This search looks for the biaxial strain in the (001) plane that brings the density of BaTiO3 (cubic perovskite) to 6.184 g/cm³ within 0.010 g/cm³. All runs use rigid-ion Morse in LAMMPS. We can run the calculations at -4.5, -3, -1.5 and 0 %, and at no other settings.

Starting at 0 %, the calculation gives 6.039 g/cm³.

At present the value is too low. Physics tells us that stretching a crystal usually lowers its density, so -3 % comes next. Its result is 6.183 g/cm³.

The search is complete after two runs, since the value meets the tolerance.